The question is at which pressure the minimum optical phonon frequency of AlH3 (R-3c) reaches 301.64 cm⁻¹, within 0.50 cm⁻¹. Calculations with PBE in VASP 6.6.1 provide the answer. Only the settings 0, 1.5, 3 and 4.5 GPa can be examined, as the runs are restricted to these values.

The search begins at 0 GPa, where the value is 308.02 cm⁻¹. With the first run placed at one end of the range of settings and its result too high, the remaining candidates all lay on one side, and the following run, at 1.5 GPa, gave 303.18 cm⁻¹. Since the change was in the right direction but too small, a run at 3 GPa follows, which gives 300.74 cm⁻¹. Although the target of 301.64 cm⁻¹ lies between the values obtained at the neighbouring settings 1.5 GPa and 3 GPa, neither value is within the tolerance, so the search found no setting. The nearest result, 300.74 cm⁻¹, belongs to 3 GPa, and interpolating along a straight line gives about 2.4 GPa as the point where the target would be reached.